In this example we had 10 crystals of space group P3m1 and wanted to find one with a maximum atomic spin moment of 3.32 μB, within 0.10 μB. We calculated the maximum atomic spin moment with PBE in GPAW 26.7.0, one candidate at a time. Earlier calculations had given us the volume per atom for each candidate. The table below lists them.

| candidate | volume per atom (Å³) |
|---|---|
| CoPdPt | 14.2 |
| Co2CuAg | 13.1 |
| MnCdSe2 | 27.6 |
| Co2NiIr | 12.2 |
| CaMn2AsP | 19.5 |
| FeCuSe2 | 21.7 |
| CdCu2O3 | 13.3 |
| Fe2CoNi | 11.4 |
| MnZnTeSe | 21.9 |
| VGaSiC | 15.4 |

From earlier results we knew that, for crystals of space group P3m1, the maximum atomic spin moment mostly rose with the volume per atom. So when we needed a larger maximum atomic spin moment, we looked at candidates with a larger volume per atom.

The first candidate was CdCu2O3, and its maximum atomic spin moment came out as 0.41 μB. This was too low, so next we chose a crystal with a larger volume per atom: MnCdSe2, whose volume per atom is 27.6 Å³. It gave 4.24 μB. We were above the target. Following the rule of thumb, we tried MnZnTeSe, whose volume per atom of 21.9 Å³ is smaller. The result was 4.06 μB. The last value was too high, so we looked for a smaller volume per atom. With 19.5 Å³, CaMn2AsP fit, and it gave 3.32 μB. This was the crystal we had been looking for, so the search stopped here.